**A target formation energy among crystals of space group Pm**

Which of 13 crystals of space group Pm has a formation energy of -0.294 eV/atom, within 0.060 eV/atom? The formation energy is calculated with PBE+D3(BJ) in VASP for one candidate at a time.

The table below summarises the mean nearest-neighbour distance of the candidates, known from earlier calculations.

| candidate | mean nearest-neighbour distance (Å) |
|---|---|
| NbMo3Se4S4 | 2.4487 |
| Sb8TeSe4S7 | 2.5976 |
| Mo4Te2SeS5 | 2.4628 |
| ZrHfSe3S | 2.6032 |
| Hf2Ti2BrN4Cl3 | 2.1981 |
| CrMoO6 | 1.6709 |
| TiW3Te3Se5 | 2.5832 |
| WMo3Se5S3 | 2.4529 |
| ZrTiSeS5 | 2.3373 |
| Bi4Sb4Te6Se3S3 | 2.9352 |
| TaNbPt2Se7S | 2.5025 |
| NbW3Te2Se6 | 2.5730 |
| WMoSeS3 | 2.4223 |

For crystals of space group Pm, earlier results indicate that the formation energy is mostly higher where the mean nearest-neighbour distance is larger. The search uses this as a guide.

For TaNbPt2Se7S, the first candidate, the result is -0.544 eV/atom. That is too low, so a crystal with a larger mean nearest-neighbour distance comes next: ZrHfSe3S, whose mean nearest-neighbour distance is 2.6032 Å. It gives -1.421 eV/atom. For ZrHfSe3S, the result moved away from the target, against the rule of thumb, so the mean nearest-neighbour distance is evidently not all that counts. The search goes on. Since the result is too low, the next candidate has a larger mean nearest-neighbour distance. This is Bi4Sb4Te6Se3S3, at 2.9352 Å, and it gives -0.285 eV/atom. The crystal thus meets the target within the tolerance, and the search ended.